At which biaxial strain in the (0001) plane does the minimum direct gap of ZnSiO3 (R32) come to 3.610 eV, within 0.007 eV? I used PBEsol calculations in CP2K 2026.2 to find out. I can only run the calculation at the following settings: -1.5, -1, -0.5 and 0 %.

At 0 %, the first run gives 3.511 eV. At the extreme setting used first, the result was too low. I therefore turned to the remaining side and ran -0.5 %, which gives 3.560 eV. A straight line through the last two runs reaches the target at about -1.01 %. The nearest setting available is -1 %, which gives 3.605 eV. The result meets the target of 3.610 eV within the tolerance, so the search ends after three runs.